Which of the crystals that contain nitrogen has the wanted minimum direct gap

Which of 11 crystals that contain nitrogen has a minimum direct gap of 5.9 eV, within 0.2 eV? Calculations in Quantum ESPRESSO 7.5 with rev-vdW-DF2 answer this, one candidate after another. The table below gives the volume per atom for each candidate. These values come from earlier calculations.

| candidate | structure | volume per atom (Å³) |
|---|---|---|
| B3PN2 | P-6m2 | 11.480 |
| CuBiNCl | R3m | 17.650 |
| B6PN5 | P-6m2 | 10.184 |
| ScB2N3 | R-3c | 10.015 |
| AlB3PN3 | Imm2 | 11.437 |
| AlBN2 | Pm | 9.574 |
| B4PN3 | P-6m2 | 10.748 |
| BN | rock salt | 5.383 |
| AlBN2 | R3m | 8.328 |
| GaBAsN | Amm2 | 16.720 |
| AlB3AsN3 | Imm2 | 11.869 |

Earlier results for crystals that contain nitrogen show a pattern. Those with a larger volume per atom mostly have a smaller minimum direct gap. This guides our choice among them.

The first candidate is CuBiNCl. Its minimum direct gap comes out at 0.6 eV.

This is below the target. A smaller volume per atom should help. AlBN2 (R3m) has a volume per atom of 8.328 Å³, and its result is 4.0 eV.

The value is too low. We therefore choose a crystal with a smaller volume per atom. That crystal is BN, with 5.383 Å³. It gives 5.9 eV.

This is within the tolerance of the target. This crystal is the one we were looking for.